The question here is which biaxial strain in the (10-10) plane brings the mean nearest-neighbour distance of Ru (hcp) to 2.708 Å, with a tolerance of 0.002 Å. The runs were done with GFN1-xTB in tblite. Runs are possible only at the following settings: 0, +0.75, +1.5 and +2.25 %.

The search begins with a run at 0 %, which gives 2.686 Å. The value so far is too low. Since stretching a crystal usually moves its atoms apart, the next run uses +1.5 %, which gives 2.708 Å. That is close enough to the target of 2.708 Å, and the search stops.